Our question is at what share of As replaced by Sb the lattice parameter a of Ga5As3N2 (C2) reaches 11.59 Å, allowing a tolerance of 0.02 Å. To answer it, we run calculations with PBEsol in VASP. Only 0, 33.3, 66.7 and 100 % are available as settings for the runs, and any answer must be chosen from among them.

A first run at 100 % gives us 11.84 Å.

Since the first run sat at the edge of the available settings and its value was too high, all remaining candidates lie on one side. Of these, 33.3 % comes next, and it gives 11.60 Å. The run at 33.3 % gives 11.60 Å, which meets the target, and the search ends here after two runs.